## Search over share of In replaced by Al for a wanted mean nearest-neighbour distance of Ga3InN4 (P3m1)

For Ga3InN4 (P3m1), the share of In replaced by Al was sought at which the mean nearest-neighbour distance equals 1.9713 Å, within 0.0020 Å. The answer was obtained from PET-OMat-S+D3(BJ) calculations in UPET. The answer has to be looked for among 0, 33.3, 66.7 and 100 %, since runs are possible at these settings only.

A value of 1.9548 Å was obtained from the first run, at 33.3 %. Too low a value was obtained, and one run does not show which way to go. A second run at 0 % gave 1.9718 Å.

The tolerance is met by this value, so the search was concluded. An interpolation between the runs places exactly 1.9713 Å at about 1.0 %.